**Searching crystals that contain carbon for a target formation energy**

We search 12 crystals that contain carbon for a formation energy of 0.31 eV/atom, with a tolerance of 0.06 eV/atom, calculating one candidate at a time with MS2 in GPAW.

Earlier calculations have already provided the mean nearest-neighbour distance for all the candidates, which are listed here.

```
candidate            mean nearest-neighbour distance (Å)
In4SeC2S (I-4)                                     2.298
TaVC2 (P-6m2)                                      2.131
Ga4C (Pm-3m)                                       2.332
NbC (rock salt)                                    2.232
Ge3C (P-4m2)                                       2.164
Ga4C (P-43m)                                       2.056
LiBC (P6_3/mmc)                                    1.842
NaCNO (R3m)                                        1.505
Ga4SeC2S (I-4)                                     2.123
Al4SeCN2 (I-42m)                                   1.998
Ca2C (antifluorite)                                2.716
NaSrCO3F (P-6m2)                                   1.807
```

For crystals that contain carbon, previous calculations suggest that the mean nearest-neighbour distance and the formation energy tend to rise together. We choose the next candidate on that basis.

The first candidate is NaSrCO3F, whose formation energy comes out at −2.31 eV/atom. The value lies below the target, and the next choice is therefore Ca2C, with a larger mean nearest-neighbour distance of 2.716 Å. Its result is 0.35 eV/atom. This is the crystal we were looking for, so the search stops here.